## Screening of crystals of space group C2 for a target Debye temperature

The question addressed is which of 9 crystals of space group C2 has a Debye temperature of 256 K, within 10 K. The Debye temperature is calculated one candidate at a time with SevenNet-l3i5 in SevenNet 0.13.0. Values of mean nearest-neighbour distance from earlier calculations are given below for each candidate.

| candidate | mean nearest-neighbour distance (Å) |
|---|---|
| Sb2AsPO10 | 1.72 |
| Al3SbAs2O12 | 1.74 |
| ScAlSi2O7 | 1.70 |
| LaYTa2O8 | 1.99 |
| TiMoN | 2.07 |
| Zr3Ge3N8 | 1.91 |
| HfSn3Se2S6 | 2.59 |
| Na2TaNbO6 | 2.06 |
| SiGe3S8 | 2.19 |

For crystals of space group C2, it is known from earlier results that a larger mean nearest-neighbour distance mostly goes with a lower Debye temperature. Candidates are chosen with this in mind.

A first calculation was made for Al3SbAs2O12, giving 331 K. The last result lies above the target, which points to a crystal with a larger mean nearest-neighbour distance. LaYTa2O8, at 1.99 Å, produces 396 K. With LaYTa2O8, the result moved in the wrong direction, contrary to the rule of thumb. The mean nearest-neighbour distance alone is evidently not decisive, and the search was carried on. Since the result was too high, SiGe3S8 was chosen next for its larger mean nearest-neighbour distance of 2.19 Å. A value of 256 K was obtained. This crystal is therefore taken to be the one sought, and the search is concluded after three runs.